We look for a crystal among 12 crystals that contain rhenium with an elastic constant C12 of 172.9 GPa. A deviation of up to 6.0 GPa is accepted. Each candidate is calculated separately with VASP at the PBEsol level. Earlier calculations cover the formation energy of each candidate. The values are collected in this table.

\begin{tabular}{lr}
\hline
candidate & formation energy (eV/atom) \\
\hline
Fe2ReSi (Heusler) & -0.1161 \\
Re3W (P4/mmm) & 0.2153 \\
V2ReW (Heusler) & -0.2527 \\
NaReO4 (I4\_1/a) & -1.7849 \\
AlRe3 (Fm-3m) & 0.0102 \\
NbRe2 (CdI2 type) & -0.0226 \\
ReW3 (P4\_2/mmc) & 0.1303 \\
Re2Si (I4/mmm) & -0.2690 \\
Al2Re (CdI2 type) & -0.1226 \\
NbReW2 (P4mm) & -0.0856 \\
Pt3Re (I4/mmm) & -0.0622 \\
ReB2 (P6\_3/mmc) & -0.4506 \\
\hline
\end{tabular}

In earlier results for crystals that contain rhenium, candidates whose formation energy is higher mostly have an elastic constant C12 that is higher. We rely on this when choosing.

The search begins with NbRe2, which gives 235.2 GPa. Too high. We move to a lower formation energy and try ReB2 (-0.4506 eV/atom). The result is 173.3 GPa. This crystal meets the target of 172.9 GPa within the tolerance. We stop here, after two runs.